The aim here is to find the thickness of a film with (11-20) faces at which MgCd3Se3S (R3m) has an electron affinity of 3.976 eV, to within 0.030 eV. The runs were done with PBEsol in VASP. Calculations are available only at the following settings: 4.2, 6.4, 8.5 and 10.6 Å.

Starting from 8.5 Å, the first result is 4.218 eV.
The result lies above the target. To learn which way to move, a second run was made at 6.4 Å, and it gives 3.996 eV.
With 3.996 eV at 6.4 Å, the target of 3.976 eV is met. In total the search used two runs.